The question for BAs (zinc blende) is at which biaxial strain in the (001) plane its strain normal to the plane reaches -1.5 %, within 0.2 %. We answer it with GFN1-xTB calculations in tblite. For this study, runs are limited to -3, -1.5, +1.5 and +3 %, with nothing in between.

The first run, at +1.5 %, gives -0.9 %. So far the result is too high. We know that a crystal that is stretched in a plane usually gets thinner across it, so that points to +3 % as the next setting. It gives -1.8 %. The search ends without a match. +1.5 % and +3 % are neighbouring settings whose results bracket -1.5 %, yet both miss the tolerance. Best available: +3 %, with -1.8 %. Interpolating linearly between them gives about +2.5 %.